**Selecting from crystals that contain oxygen by density**

The task is to find which of 13 crystals that contain oxygen has a density of 2.90 g/cm³, within 0.20 g/cm³. The density is calculated for one candidate at a time, with PET-MAD-S 1.6 in UPET 0.3.1.

The mean atomic mass is already known for every candidate and is listed below:

| candidate | mean atomic mass (u) |
|---|---|
| MgCdW2O8 (P2) | 52.70 |
| Ba2PbO4 (I4/mmm) | 77.98 |
| Ti3SnO8 (Immm) | 32.53 |
| SrHfO3 (Imma) | 62.82 |
| KLaTiO4 (P4/nmm) | 41.41 |
| V2CuHO6 (R3) | 26.24 |
| MgO (zinc blende) | 20.15 |
| TaO2 (rutile) | 70.98 |
| Li8SiGeO8 (Amm2) | 15.79 |
| V2Tl4O7 (P-3m1) | 79.34 |
| KSbO3 (R-3) | 41.77 |
| InCuO2 (P6_3/mmc) | 52.59 |
| VInO4 (P2/c) | 38.29 |

Within crystals that contain oxygen, those with a higher mean atomic mass have in earlier results mostly shown a higher density, so the mean atomic mass serves as a guide when choosing among the candidates.

For the first candidate, V2CuHO6, the calculation gives 4.73 g/cm³.

The value is too high. A lower mean atomic mass should help, so we take Li8SiGeO8, whose mean atomic mass is 15.79 u, and obtain 2.86 g/cm³.

This is the crystal we were looking for, so the search ends here after two runs.